It is to be determined at which pressure the lattice parameter a of NiH2O2 (P-3m1) reaches 3.0546 Å, within 0.0007 Å. This is answered by calculations with LDA+U in GPAW. Only the settings 0, 0.5, 1 and 2 GPa are available for runs.

The search is started at 0.5 GPa, where 3.0654 Å is found.
Because pressure usually shortens the lattice parameters and the current value is too high, 2 GPa is chosen for the next run. It yields 3.0548 Å.
This result is accepted as within the tolerance, and the search is concluded.